Calculations with PBEsol in VASP 6.6.1 are used to find a suitable biaxial strain in the (100) plane for YSc2AlN4 (C2). The target is a density of 4.68 g/cm³. The tolerance is 0.01 g/cm³. Only the settings -1.5, -0.75, 0, +0.75 and +1.5 % are available for runs.

Run one uses -1.5 %. It yields 4.89 g/cm³.
The current value is too high. It is known that stretching a crystal usually lowers its density. The search therefore moves to 0 %, which gives 4.78 g/cm³.
The linear estimate through the two latest points is +1.36 %. Rounded to an available setting, this is +1.5 %. The calculation there gives 4.67 g/cm³.
This meets the tolerance. The workflow ends the search.

The table that follows gives all runs in the sequence in which they were carried out.

| strain (%) | density (g/cm³) |
|---|---|
| -1.5 | 4.89 |
| 0 | 4.78 |
| 1.5 | 4.67 |